Calculations with PBE in GPAW are used to find the pressure for which RuSi (CsCl type) attains a lattice parameter a of 2.9281 Å, to within 0.0020 Å. The settings considered here are restricted to 0, 3, 6 and 12 GPa.

The search is begun at 12 GPa, where 2.8977 Å is found. It is known that pressure usually shortens the lattice parameters. With the current value too low, the calculation was therefore repeated at 6 GPa, which yielded 2.9175 Å. A straight line through the last two runs reaches the target at about 2.8 GPa. The nearest available setting, 3 GPa, gives 2.9282 Å. This lies within the tolerance, and the search was concluded after three runs.